We look for the strain along [0001] under uniaxial stress at which the minimum direct gap of AlIn2P3 (P3m1) reaches 1.244 eV within 0.010 eV, and answer this with PBE calculations in SIESTA. Only the settings -1.6, -0.8, 0, +0.8 and +1.6 % are open to calculation.

A first calculation at 0 % gives 1.143 eV. The value is too low. With only one run we cannot tell the direction, so we try −0.8 % as well and obtain 1.198 eV.

Drawing a straight line through the last two results, we expect the target at about −1.47 %. The nearest setting, −1.6 %, yields 1.247 eV. This is close enough to the target of 1.244 eV, which ends the search after three runs.

All runs discussed above appear below, listed in the order in which they ran.

<table>
<tr><th>strain (%)</th><th>minimum direct gap (eV)</th></tr>
<tr><td>0</td><td>1.143</td></tr>
<tr><td>−0.8</td><td>1.198</td></tr>
<tr><td>−1.6</td><td>1.247</td></tr>
</table>